The task was to find a crystal with a shear modulus of 75.34 GPa, within 2.00 GPa, among 13 crystals that contain aluminium. Calculations used MACE-MPA-0 in MACE, one crystal after another.

Earlier work had computed the volume per atom for all candidates. The values follow.

```
candidate            volume per atom (Å³)
ZrHfAlN3 (P3m1)                     10.99
LiAlSn2O6 (R3)                      10.93
AlGaAg2O4 (P-3m1)                   12.02
Zr3Al3Cu2Rh (P-62m)                 17.17
AlIn5Pt3 (P3m1)                     21.89
Al5CoNi (Cm)                        13.82
AlGa2As2N (Pm)                      18.82
AlGa3In2Sb6 (P31m)                  31.78
AlGa3SbAs3 (P3m1)                   25.27
MnAl2Mo3 (P4mm)                     14.59
TaAl4W (Imma)                       15.49
Al3Ga2As3P2 (R3m)                   22.36
TiAlAg (P3m1)                       17.07
```

For crystals that contain aluminium, earlier data linked volume per atom and shear modulus. A larger volume per atom mostly came with a lower shear modulus. That guided which candidate we tried.

AlGa3In2Sb6 was calculated first. The shear modulus was 22.97 GPa. Below the target. A crystal with a smaller volume per atom was needed. We took Zr3Al3Cu2Rh (17.17 Å³), which gave 53.05 GPa. The value fell short, so we moved to a smaller volume per atom. AlGaAg2O4, at 12.02 Å³, gave 61.74 GPa. Too low. The next candidate needed a smaller volume per atom. LiAlSn2O6 had 10.93 Å³ and gave 75.80 GPa. This was the one. It met the target of 75.34 GPa, and the search ended after four runs.